A density of 3.01 g/cm³ is wanted, within 0.10 g/cm³. The candidates are 9 crystals of space group I-4. Each is calculated in turn, with PET-OMAD-S in UPET. Known values of mean atomic mass are given for all candidates in the following table.

```
candidate,mean atomic mass (u)
ZnAlGaSe4,68.3
VZn2BAs4,61.5
LiH2N,5.7
InTlCu2Se4,95.3
Ca2WSeO8,39.2
ZnGa2Te4,102.2
AlGaCu2S4,44.0
ZnCu2GeS4,49.2
SiGeO4,27.5
```

The choice is guided by earlier results for crystals of space group I-4. In these, a higher mean atomic mass mostly went with a higher density.

The search begins with AlGaCu2S4. It gives 4.03 g/cm³.

Too high a value is found. Next comes SiGeO4, whose mean atomic mass is lower, at 27.5 u. The result is 2.95 g/cm³.

With this crystal, the search is complete after two runs.